Finding a crystal of chosen surface energy among films that contain gallium

Calculations with r2SCAN in the unnamed plane-wave code are run on one candidate at a time to find which of 11 films that contain gallium has a surface energy of 1.3 J/m², within 0.1 J/m².

The table sets out the mean nearest-neighbour distance of every candidate, as known from earlier calculations.

```json
[
  {"candidate": "GaAlAs2(11-20)", "crystal structure": "P3m1", "film": "16.0 Å", "mean nearest-neighbour distance (Å)": 2.4351},
  {"candidate": "Al2Ga2InSb5(11-20)", "crystal structure": "R3m", "film": "6.6 Å", "mean nearest-neighbour distance (Å)": 2.6721},
  {"candidate": "Sc3GaN4(100)", "crystal structure": "I4/mmm", "film": "4.5 Å", "mean nearest-neighbour distance (Å)": 2.1021},
  {"candidate": "Ga2BiSb(11-20)", "crystal structure": "R3m", "film": "6.7 Å", "mean nearest-neighbour distance (Å)": 2.6777},
  {"candidate": "La2GaIn(110)", "crystal structure": "P4/mmm", "film": "5.4 Å", "mean nearest-neighbour distance (Å)": 3.2958},
  {"candidate": "Ga2O3(100)", "crystal structure": "Pbcn", "film": "7.4 Å", "mean nearest-neighbour distance (Å)": 1.8876},
  {"candidate": "Ga2InP3(10-10)", "crystal structure": "P6_3mc", "film": "3.4 Å", "mean nearest-neighbour distance (Å)": 2.3194},
  {"candidate": "AlGa4InN6(010)", "crystal structure": "Cm", "film": "14.7 Å", "mean nearest-neighbour distance (Å)": 1.9126},
  {"candidate": "Al3Ga3Sb2As4(010)", "crystal structure": "Cm", "film": "6.3 Å", "mean nearest-neighbour distance (Å)": 2.4841},
  {"candidate": "AlGaIn3Sb5(11-20)", "crystal structure": "R3m", "film": "9.0 Å", "mean nearest-neighbour distance (Å)": 2.7368},
  {"candidate": "NbGaO4(010)", "crystal structure": "P2/c", "film": "11.1 Å", "mean nearest-neighbour distance (Å)": 1.8873}
]
```

Earlier results suggest that, within films that contain gallium, the surface energy is mostly lower where the mean nearest-neighbour distance is larger. This informs the next choice.

1. The search starts with Al2Ga2InSb5(11-20), which gives 0.6 J/m².
2. That is too low. The next candidate has a smaller mean nearest-neighbour distance: Ga2O3(100) (1.8876 Å), which gives 1.3 J/m².

The search ends with this crystal, which meets the target after two runs.